**A search of sheets that contain gallium for a given electron affinity**

Calculations with PBEsol in the unnamed plane-wave code are used to search 8 sheets that contain gallium for one with an electron affinity of 2.559 eV, within 0.040 eV. Only one candidate is calculated at a time. The band gap of each candidate is known from earlier calculations and is listed in the table below.

| candidate | band gap (eV) |
|---|---|
| ZnGa2Se4 | 0.456 |
| ZnGa2S4 | 1.190 |
| ZnGa2O4 | 0.603 |
| Li3Ga2InS6 | 2.429 |
| Ga6Te4SeS | 1.619 |
| Li3AlGa2S6 | 2.728 |
| GaAl3N4 | 2.869 |
| AlGaIn2Se4 | 1.514 |

Among sheets that contain gallium, a larger band gap has mostly been found to go with a smaller electron affinity. The choice of candidates is guided accordingly.

ZnGa2Se4 is calculated first. The result is 4.306 eV.

This is too high, so a crystal with a larger band gap is taken next: Li3AlGa2S6, whose band gap is 2.728 eV. It gives 4.268 eV.

Since the result exceeds the target, the next candidate should have a larger band gap. GaAl3N4 is chosen (2.869 eV), and 2.536 eV is obtained.

The crystal sought has thus been found, after three runs.